A mean nearest-neighbour distance of 1.97 Å, within 0.02 Å, is the target. The 12 candidates are crystals of space group Cm that contain carbon, and each is calculated individually with PBE in VASP 6.6.1.

For all candidates, the mean atomic mass is known in advance. It is listed in the following table.

```
candidate  mean atomic mass (u)
Si5SnC6                   27.60
ZrTa2CN2                  82.19
Si4GeC                    32.83
TaNb5C5                   64.14
Bi2SeC                   127.24
ZrSi2Ge2C                 50.78
ZrHfC2                    73.43
Ge3Sn8C3                  85.97
Hf5P2CN2                  99.44
HfNb5C5                   63.92
Si7SnC8                   25.71
Si4SnC                    40.51
```

Among crystals of space group Cm that contain carbon, a higher mean atomic mass mostly goes with a larger mean nearest-neighbour distance, as earlier results show. The search uses this to choose the next candidate.

The first candidate, Bi2SeC, gives 2.54 Å. The result is above the target. The next candidate, Si5SnC6, has a lower mean atomic mass of 27.60 u and gives 1.91 Å. A straight line through the last two results puts the target at a mean atomic mass of about 37.09 u. Of the crystals left, Si4SnC comes nearest (40.51 u) and gives 2.14 Å. Line through the last two results: mean atomic mass ≈ 30.97 u. Nearest candidate left is Si4GeC at 32.83 u. It gives 2.10 Å. The search closes here without a result. The rule that guided it, applied to the values obtained, calls for a mean atomic mass from 27.60 u to 32.83 u. No untried candidate lies in that range. Of the crystals computed, Si5SnC6 came closest, with 1.91 Å.